# Tuning the band gap of ScAlInN3 (I4mm) by strain along [110] under uniaxial stress

At which strain along [110] under uniaxial stress does the band gap of ScAlInN3 (I4mm) come to 0.713 eV, within 0.005 eV? We answer this with calculations using LDA in SIESTA 5.4.2. Before these calculations, the structures were relaxed with a different method, PBEsol. The settings available for the runs were -1, 0, +1 and +2 %, and no others.

The first run, at 0 %, gives 0.738 eV. The value is above the target. With only one run we cannot tell which direction helps, so we try +2 % as well, which gives 0.811 eV.

Drawing a straight line through the last two results, we expect the target at about -0.7 %. The nearest setting we can use is -1 %. It gives 0.710 eV. This run, at -1 %, gives 0.710 eV and meets the target, so we stop after three runs.